At which biaxial strain in the (001) plane does the mean nearest-neighbour distance of Ge (diamond) equal 2.439 Å, within 0.002 Å? Calculations with PBEsol in GPAW 26.7.0 settle it. Settings are fixed in advance. They are -3.6, -2.4, -1.2 and 0 %, and runs are possible at these only.

At 0 %, the first calculation gives 2.463 Å. The value so far is too high. It is known that stretching a crystal usually moves its atoms apart. The next setting is therefore -1.2 %. It gives 2.451 Å. A linear estimate from the last two runs points to about -2.4 %. The closest setting that can be used is -2.4 %. The result there is 2.439 Å. This is within the tolerance. The search ends.